### Matching a wanted minimum direct gap within crystals of space group R-3m that contain oxygen

The aim here is to find, among 8 crystals of space group R-3m that contain oxygen, one with a minimum direct gap of 2.745 eV to within 0.100 eV. Each candidate gets its own rSCAN calculation in VASP 6.6.1, one after the other. All geometries come from an earlier relaxation with PBEsol. The table gives the known mean atomic mass of each candidate.

| candidate | mean atomic mass (u) |
|---|---|
| MgZnO2 | 30.42 |
| LiAlO2 | 16.48 |
| CsTe2O6 | 53.79 |
| NaInO2 | 42.45 |
| Zr3HfO8 | 48.35 |
| YZnPO | 50.31 |
| MgO | 20.15 |
| AlCuO2 | 30.63 |

In earlier results for crystals of space group R-3m that contain oxygen, those with a higher mean atomic mass have tended to show a smaller minimum direct gap, and we use that to choose the next candidate.

1. First up is CsTe2O6, with a minimum direct gap of 0.568 eV.
2. That is too low, so we moved to a crystal with a lower mean atomic mass: NaInO2, at 42.45 u. It gives 2.731 eV.

This crystal meets the target of 2.745 eV, which completes the search.